# Candidates from scandium-doped crystals with a target gap between filled and empty levels

Candidates: 10 scandium-doped crystals. Target: a gap between filled and empty levels of 4.0 eV, within 0.2 eV. Method PBE, code VASP, one candidate per run. Previously calculated change in volume per atom for each candidate:

\begin{tabular}{lrrr}
\hline
candidate & crystal structure & defect & change in volume (\%) \\
\hline
Ti2Pt2SiGe & R3m & Sc-doped, −0.8\% biaxial strain in the (0001) plane, cell of 24 atoms & 1.06 \\
CuInS2 & I-42d & Sc-doped, cell of 32 atoms & -0.42 \\
CaY2Se4 & spinel & Sc-doped, cell of 28 atoms & -1.40 \\
Ba2HfTiO6 & P4/mmm & Sc-doped, cell of 40 atoms & 1.82 \\
YTaO4 & C2/c & Sc-doped, cell of 24 atoms & -2.50 \\
Al2GaN3 & Pmmm & Sc-doped, cell of 48 atoms & 1.57 \\
YAlO3 & Imma & Sc-doped, cell of 40 atoms & -0.62 \\
TiGeO4 & Cmmm & Sc-doped, cell of 24 atoms & 2.32 \\
CaF2 & I4/mmm & Sc-doped, +1\% biaxial strain in the (001) plane, cell of 24 atoms & -1.03 \\
HfZn2O4 & spinel & Sc-doped, cell of 28 atoms & -0.44 \\
\hline
\end{tabular}

In earlier results for scandium-doped crystals, the gap between filled and empty levels is mostly smaller when the change in volume per atom is larger. This is used to choose the next candidate.

The first candidate is Sc-doped CaY2Se4, with a calculated gap between filled and empty levels of 2.0 eV. The value is below the target, so Sc-doped YTaO4 comes next. Its change in volume per atom, -2.50 %, is smaller, and its result is 3.9 eV. The target value 4.0 eV is met by this crystal, and the search stops.